Search among crystals of space group I-42m for a given band gap

I am looking for a crystal among 12 crystals of space group I-42m whose band gap is 1.315 eV, give or take 0.100 eV. Each candidate is calculated separately with PBEsol in ABINIT 10.8.3. I collected the formation energy of the candidates from earlier calculations in the following table.

```json
[
  {"candidate": "Rb2KNbO8", "formation energy (eV/atom)": -1.44},
  {"candidate": "HfTiSn2O8", "formation energy (eV/atom)": -2.47},
  {"candidate": "Cu2AgSbSe4", "formation energy (eV/atom)": -0.12},
  {"candidate": "KAg2PS4", "formation energy (eV/atom)": -0.50},
  {"candidate": "HfTiGe2O8", "formation energy (eV/atom)": -2.37},
  {"candidate": "Ga3SbP4", "formation energy (eV/atom)": -0.08},
  {"candidate": "KScTi2O6", "formation energy (eV/atom)": -2.98},
  {"candidate": "Zn2GaCuS4", "formation energy (eV/atom)": -0.72},
  {"candidate": "Rb2KTaO8", "formation energy (eV/atom)": -1.47},
  {"candidate": "In4SbAs3", "formation energy (eV/atom)": -0.16},
  {"candidate": "Rb2KVO8", "formation energy (eV/atom)": -1.35},
  {"candidate": "Cu2AgAsSe4", "formation energy (eV/atom)": -0.09}
]
```

Earlier results for crystals of space group I-42m show that those with a higher formation energy mostly have a smaller band gap. This relation guides the choice among the candidates.

The first calculation, for Rb2KNbO8, gives a band gap of 2.843 eV. That is too high, so the next candidate should have a higher formation energy. I chose Cu2AgAsSe4, whose formation energy is -0.09 eV/atom. It gives 0.000 eV. A straight line through the last two results puts the target at a formation energy of about -0.71 eV/atom. Of the remaining candidates, Zn2GaCuS4 comes nearest (-0.72 eV/atom), and it gives 1.271 eV. This crystal meets the criterion, so I stopped after three runs.